The aim is to find which of 10 sheets that contain selenium has an in-plane Young's modulus of 84.71 N/m, within 2.00 N/m. The in-plane Young's modulus is calculated for one candidate at a time with LDA in SIESTA. The mean nearest-neighbour distance of each candidate is known from earlier calculations and is listed below.

```json
[
  {"candidate": "Bi2TeSe2", "mean nearest-neighbour distance (Å)": 2.93},
  {"candidate": "MoSeS", "mean nearest-neighbour distance (Å)": 2.44},
  {"candidate": "MoTeSe", "mean nearest-neighbour distance (Å)": 2.59},
  {"candidate": "Sc2TeSe2", "mean nearest-neighbour distance (Å)": 2.66},
  {"candidate": "MoSe2", "mean nearest-neighbour distance (Å)": 2.53},
  {"candidate": "Sb2Te2Se", "mean nearest-neighbour distance (Å)": 2.95},
  {"candidate": "WTeSe", "mean nearest-neighbour distance (Å)": 2.60},
  {"candidate": "ZrSe2", "mean nearest-neighbour distance (Å)": 2.67},
  {"candidate": "GeSnSe2S2", "mean nearest-neighbour distance (Å)": 2.52},
  {"candidate": "Tl2Se", "mean nearest-neighbour distance (Å)": 2.97}
]
```

The candidates are sheets that contain selenium. For such sheets that contain selenium, earlier results link a larger mean nearest-neighbour distance with a lower in-plane Young's modulus in most cases. The choice relies on this link. The search starts with MoTeSe, which gives 101.22 N/m. Above target. Next is ZrSe2, chosen for its larger mean nearest-neighbour distance (2.67 Å), with the result 70.69 N/m. On a linear estimate, the target corresponds to a mean nearest-neighbour distance of about 2.63 Å. Among the candidates not yet tried, WTeSe is closest with 2.60 Å. Its result is 111.86 N/m. Joining the two most recent results by a straight line indicates a mean nearest-neighbour distance of about 2.65 Å. Among those left, Sc2TeSe2 (2.66 Å) lies nearest and gives 83.50 N/m. This crystal meets the target, which ends the search.